### Finding the strain along [001] under uniaxial stress at which Ti2FeMo (P2/m) reaches a target maximum atomic spin moment

For Ti2FeMo (P2/m), the strain along [001] under uniaxial stress is sought at which the maximum atomic spin moment comes to 0.740 μB, with a tolerance of 0.020 μB. Each run is a PBE calculation in GPAW 26.7.0. Calculations are available only at -2, -1, 0, +1 and +2 %.

The first run, at 0 %, gives 0.842 μB. This is too high, and a single run does not show which direction lowers it, so a second run is made at +1 %. It gives 0.918 μB.

A linear estimate from the last two runs places the target near -1.3 %. The closest setting that can be used is -1 %, and it yields 0.748 μB. This satisfies the tolerance around the target 0.740 μB, and the search concludes after three runs.